Among 11 crystals that contain potassium, one is sought whose effective electron mass equals 0.555 mₑ to within 0.010 mₑ. Candidates are calculated in turn with LDA, using SIESTA. All structures used here were first relaxed with r2SCAN.

Earlier calculations provide the band gap for every candidate. These values are given in the following table.

```
candidate	structure	band gap (eV)
K3LiO2	Pn-3m	1.571
CsKGe2Br6	Pm	2.937
KNaLi6Pb2O8	P1	1.555
K6Si2O7	P2_1/c	3.499
K3SbCl6	Fm-3m	3.209
K2GePbO4	C2	2.761
K2TaNbO6	Fm-3m	1.637
KBiO2	R-3m	0.837
RbKNb2O6	P4/mmm	1.337
K3SbO4	P-43n	2.615
KScAg4O4	I-4m2	1.046
```

Among crystals that contain potassium, a larger band gap has generally gone together with a larger effective electron mass in earlier results, and the search makes use of this.

The first candidate is K3LiO2, for which the effective electron mass comes out as 0.408 mₑ.

A larger band gap is called for, as the last value was too low. For K2TaNbO6, with a band gap of 1.637 eV, the calculation gives 0.372 mₑ.

Against the expected tendency, K2TaNbO6 lies further from the target. Evidently the band gap does not determine the result alone. The search proceeds. Being too low, this result points to a crystal with a larger band gap. The choice falls on K3SbO4 (2.615 eV), which yields 0.463 mₑ.

As the result falls short of the target, the next candidate should have a larger band gap. CsKGe2Br6, with 2.937 eV, gives 0.561 mₑ.

This crystal therefore meets the requirement, and the search ends.